# Screening crystals that contain molybdenum for a target minimum direct gap

One of 13 crystals that contain molybdenum is wanted whose minimum direct gap is 1.109 eV within 0.040 eV. The minimum direct gap comes from LDA runs in FLEUR, one crystal per run. Before the property calculations, each structure was relaxed with rev-vdW-DF2.

The candidates and their known mean atomic mass:

| candidate | structure | mean atomic mass (u) |
|---|---|---|
| Mo2Te3Se | P2_1/m | 109 |
| Mo2TeSe2S | P3m1 | 85 |
| MoTe2 | R3m | 117 |
| MoSe2 | P6_3/mmc | 85 |
| W3MoTe3Se5 | P3m1 | 119 |
| MoS2 | P6_3/mmc | 53 |
| W3MoSe7S | P3m1 | 103 |
| W2Mo2Te5Se3 | P3m1 | 120 |
| MoS2 | R3m | 53 |
| W3MoS8 | P-6m2 | 75 |
| MoTeSe | P6_3mc | 101 |
| WMo3Se8 | P-6m2 | 92 |
| MoSe2 | R3m | 85 |

Earlier results for crystals that contain molybdenum show that those with a higher mean atomic mass mostly have a smaller minimum direct gap. This guides the choice of candidates.

1. We start with W3MoS8 and obtain 1.470 eV.
2. The result is above the target. We move to a higher mean atomic mass and take MoTeSe (101 u), which gives 1.230 eV.
3. Linear estimate: mean atomic mass ≈ 114 u. Closest remaining candidate: MoTe2, at 117 u. Result: 1.101 eV.

This is the crystal that was looked for. Total: three runs.